Screening of films that contain aluminium for a prescribed minimum direct gap

The minimum direct gap is calculated with r2SCAN in the unnamed code for one candidate at a time, until one of 10 films that contain aluminium gives 4.256 eV within 0.100 eV. The mean nearest-neighbour distance of each candidate is known from earlier calculations and is listed below.

| candidate | crystal structure | film | mean nearest-neighbour distance (Å) |
|---|---|---|---|
| Al2S3(10-10) | R-3c | 7.0 Å | 2.246 |
| AlGaIn2P4(010) | Cm | 6.0 Å | 2.392 |
| ScZnAlO4(11-20) | R3m | 6.4 Å | 1.879 |
| Al2O3(100) | C2/m | 5.8 Å | 1.782 |
| SrAlGaS4(100) | P4/nbm | 11.0 Å | 2.382 |
| Al4GaAsP4(11-20) | R3m | 7.8 Å | 2.341 |
| AlGa3As2P2(010) | Cm | 7.9 Å | 2.359 |
| AlGa2In3P6(100) | C2 | 18.0 Å | 2.408 |
| LiAlO2(11-20) | R-3m | 8.4 Å | 1.870 |
| Al4GaSb5(11-20) | R3m | 4.3 Å | 2.610 |

The choice is guided by a trend seen in earlier results for films that contain aluminium: as the mean nearest-neighbour distance rises, the minimum direct gap mostly falls. The search starts with Al4GaAsP4(11-20), for which 1.821 eV is obtained. Since the value is too low, ScZnAlO4(11-20) is calculated next for its smaller mean nearest-neighbour distance of 1.879 Å. The result is 3.805 eV. This is too low, so a crystal with a smaller mean nearest-neighbour distance is taken next: Al2O3(100), with 1.782 Å. It gives 5.212 eV. A straight line through the last two results puts the target at a mean nearest-neighbour distance of about 1.848 Å. LiAlO2(11-20) comes nearest among those left (1.870 Å) and gives 4.243 eV. With four runs made in total, this crystal is identified as the one sought.